## What biaxial strain in the (100) plane gives Cd3Br4Cl2 (P-1) the wanted density

For Cd3Br4Cl2 (P-1) I look for the biaxial strain in the (100) plane that brings the density to 4.99 g/cm³, give or take 0.01 g/cm³, using r2SCAN+D3(BJ) in VASP. The settings available to me are -3.6, -2.4, -1.2 and 0 %, and no others.

I start at 0 %, which gives 4.85 g/cm³. The value so far is too low. Since stretching a crystal usually lowers its density, I moved to -2.4 %, which gives 4.99 g/cm³. That is within the tolerance, so I stop here after two runs.